### Screening of films that contain sulfur by electron affinity

Sought: a crystal among 9 films that contain sulfur whose electron affinity is 4.615 eV, within 0.050 eV. The electron affinity is obtained with LDA in GPAW 26.7.0, for one candidate at a time. The geometries were taken from an earlier relaxation with HSE06.

Listed below, for each candidate, is the band gap as obtained in earlier calculations.

| candidate | crystal structure | film | band gap (eV) |
|---|---|---|---|
| MgS(11-20) | wurtzite | 6.0 Å | 3.004 |
| Sc2TeS2(010) | Immm | 10.1 Å | 1.228 |
| Bi2SO2(001) | Pnnm | 9.5 Å | 0.323 |
| ZnAlPS(11-20) | R3m | 9.6 Å | 1.758 |
| Ba2SrS3(001) | Immm | 13.2 Å | 1.882 |
| Cu2SiS3(110) | Cmc2_1 | 16.3 Å | 1.448 |
| AgSbS(100) | Pnma | 12.3 Å | 0.322 |
| CdHgS2(100) | Pna2_1 | 3.6 Å | 1.445 |
| BeAg2SnS4(100) | I-4 | 14.1 Å | 1.299 |

For films that contain sulfur, earlier results indicate that the electron affinity mostly falls as the band gap rises. Candidates were therefore chosen on this basis.

Bi2SO2(001) is calculated first. An electron affinity of 4.409 eV is obtained. A crystal with a smaller band gap is required, as the last value is too low. AgSbS(100), whose band gap is 0.322 eV, yields 4.601 eV. The target 4.615 eV is thereby met, so this crystal was taken as the one looked for.